Selecting a crystal by its band gap from among crystals that contain oxygen

Which of the 13 crystals that contain oxygen reaches a band gap of 6.1 eV, within 0.2 eV? The candidates are calculated in turn with SCAN, using GPAW 26.7.0. The crystal structures had been relaxed with PBEsol before these calculations. The following table gives the known mean atomic mass of every candidate.

```
candidate                  mean atomic mass (u)
CoPdO2 (R-3m)                              49.3
LaScO3 (P3m1)                              46.4
SrMnO3 (I4/mcm)                            38.1
MgZnO2 (P3m1)                              30.4
Si2SnO6 (C2)                               30.1
CO2 (P6_322)                               14.7
HfTiPb2O6 (P4mm)                           73.7
BaTiO3 (cubic perovskite)                  46.6
NaTaO3 (R3c)                               50.4
Li4ZrTiO6 (C2)                             21.9
ZnCdO2 (P-4m2)                             52.4
GaInCu2O4 (P2/m)                           47.0
IrO2 (rutile)                              74.7
```

In earlier results for crystals that contain oxygen, the mean atomic mass and the band gap mostly move in opposite directions: a higher mean atomic mass goes with a smaller band gap. This is used to select the next candidate. We begin with SrMnO3, which gives 1.2 eV. Since the value lies below the target, Li4ZrTiO6 follows, with its lower mean atomic mass of 21.9 u. It yields 3.5 eV. The result falls short of the target. The next candidate therefore has a lower mean atomic mass: CO2 (14.7 u), which gives 6.2 eV. The result falls within the tolerance, and the search among the crystals stops here after three runs.